The aim was to find which of 17 crystals that contain zinc had a band gap of 1.773 eV, within 0.100 eV. The band gap was calculated for one candidate at a time with PBEsol in FLEUR.

Known values of mean atomic mass for the candidates are listed below.

| candidate | structure | mean atomic mass (u) |
|---|---|---|
| Ba2ZnMoO6 | Fm-3m | 53.2 |
| ZnGeO3 | R-3 | 37.2 |
| MgZnBiSbN4 | I-4m2 | 59.6 |
| Sc2ZnCd | Heusler | 66.9 |
| ZnSnN2 | R3m | 53.0 |
| ZnPbSe2 | P-4m2 | 107.6 |
| ZnCd2Pt | P4/mmm | 121.3 |
| MgZnO2 | Pmn2_1 | 30.4 |
| ZnCu2GeS4 | I-42m | 49.2 |
| Zr6ZnCu | Pm-3 | 84.5 |
| ZnNiCu2 | P4/mmm | 62.8 |
| ErYZnCd | F-43m | 108.5 |
| Li2ZnCl4 | spinel | 31.6 |
| InGaZnO4 | Imma | 44.8 |
| ZnCd3Te4 | P-43m | 114.1 |
| ZnCdTe2 | R3m | 108.2 |
| Zn2TeSe | R3m | 84.3 |

In earlier results for crystals that contain zinc, those with a higher mean atomic mass mostly had a smaller band gap, and this trend guided the search.

The search began with ZnCd2Pt, whose band gap came out as 0.000 eV. Since the value was too low, Sc2ZnCd was calculated next, as its mean atomic mass of 66.9 u was lower. The result was 0.000 eV. This was too low, so a crystal with a lower mean atomic mass came next: MgZnO2, with a mean atomic mass of 30.4 u. It gave 1.724 eV. This crystal met the target of 1.773 eV and was therefore the one sought.